# Which pressure brings CoSi2 (fluorite) to the desired Fermi velocity

Using PBE in GPAW, I searched for the pressure at which the Fermi velocity of CoSi2 (fluorite) equals 7.42 ×10⁵ m/s, within a tolerance of 0.01 ×10⁵ m/s. As it stands, we can compute results at 0, 1.5, 3, 4.5 and 6 GPa and at no other settings.

The starting point was 4.5 GPa, where the result was 7.47 ×10⁵ m/s. This value is too high. As one run does not show which way to go, I tried 6 GPa next, which gave 7.51 ×10⁵ m/s.

Drawing a straight line through the last two results, one arrives at about 2.6 GPa. The closest setting available is 3 GPa, and it gave 7.42 ×10⁵ m/s. As this is within the tolerance, no further runs were needed. The search took three runs in total.